Adjusting the pressure to set the mean nearest-neighbour distance of Na3SbO3 (I-43m)

To find the pressure for which the mean nearest-neighbour distance of Na3SbO3 (I-43m) equals 2.12 Å within 0.01 Å, we run a series of PBEsol calculations in GPAW 26.7.0. Runs are only possible at the following settings: 0, 3, 6 and 9 GPa.

We start at 0 GPa, which gives 2.14 Å. So far the value is too high. Since pressure usually brings the atoms closer together, the next run moves to the side that this points to, with 3 GPa, and gives 2.12 Å. This is close enough to the target of 2.12 Å, within the tolerance, and the search ends after two runs.